What we want is the biaxial strain in the (0001) plane at which WSeS (P-6m2) has a density of 9.3 g/cm³, give or take 0.1 g/cm³. To find it, we run PBE+D3(BJ) calculations in GPAW. Here the choice is fixed in advance: a run is possible at -3, -2, -1 and 0 % and at no other setting.

Our first run is at 0 %, and it returns 8.8 g/cm³. We are too low at this point. The physics helps here: stretching a crystal usually lowers its density. So we move to -1 %, and that gives 8.9 g/cm³. The last step helped, but only partly, so we push on to -3 % and get 9.3 g/cm³. Here the result is inside the tolerance, and the search is done after three runs.

To keep track, the table below lists every run in the order we made them.

| strain (%) | density (g/cm³) |
|---|---|
| 0 | 8.8 |
| -1 | 8.9 |
| -3 | 9.3 |